# Finding the biaxial strain in the (001) plane that gives ZrHfNbN3 (I4mm) a chosen density

Using r2SCAN in VASP, we look for the biaxial strain in the (001) plane that brings the density of ZrHfNbN3 (I4mm) to 9.32 g/cm³, within 0.02 g/cm³. The runs are restricted to 0, +1, +2 and +3 %. No other settings can be used.

The first run, at +1 %, gives 9.60 g/cm³.

So far the result is too high, and we know that stretching a crystal usually lowers its density. That points to +3 % as the next setting. It gives 9.31 g/cm³.

That is within the tolerance, and the search is complete.